Selecting one of the crystals of space group Cm by its band gap

Which of 10 crystals of space group Cm has a band gap of 1.29 eV, within 0.08 eV? The band gap is calculated for one candidate at a time, with PBE in CP2K. Structure relaxation was done earlier, with PBEsol. Each candidate's mean atomic mass is known beforehand, as listed below.

| candidate | mean atomic mass (u) |
|---|---|
| GeB12C2 | 15.09 |
| TiTa2VSi8 | 57.12 |
| B2PN | 16.65 |
| Si3Ge13 | 64.28 |
| Si3Ge2Sn3C4 | 52.81 |
| Si2Ge | 42.93 |
| YSc4Al2N7 | 30.05 |
| Ga3AsPN | 54.85 |
| ScGaN2 | 35.67 |
| AlGa | 48.35 |

The search was guided by earlier results for crystals of space group Cm. In these, the band gap is mostly smaller where the mean atomic mass is higher. The first candidate is Si3Ge2Sn3C4. Its band gap is 0.00 eV. The result is too low. The next crystal, YSc4Al2N7, has a lower mean atomic mass of 30.05 u. It yields 0.43 eV. This falls short of the target. GeB12C2 is chosen next, since its mean atomic mass of 15.09 u is lower. The result is 2.30 eV. The result is above the target. So the next candidate has a higher mean atomic mass: B2PN, at 16.65 u. It gives 0.89 eV. Of the values computed in four runs, the one for B2PN (0.89 eV) came closest. By those results and the search rule, the wanted crystal should have a mean atomic mass between 15.09 u and 16.65 u. No untried candidate falls there, so the search ends without a result.